This search looked for the biaxial strain in the (001) plane at which SiGe (Pmma) had a volume per atom of 20.913 Å³, within 0.020 Å³. All runs used Tersoff in LAMMPS. Runs could be carried out only at -1.5, -1, -0.5 and 0 %.

A first run was made at 0 %. It gave 21.275 Å³. Because stretching a crystal usually gives it more volume, a value that was too high pointed towards -0.5 %. The run at -0.5 % gave 21.152 Å³.

From the last two runs, a linear estimate placed the target near -1.47 %. We used the closest available setting, -1.5 %, and obtained 20.907 Å³. This was within the tolerance, and the search ended there.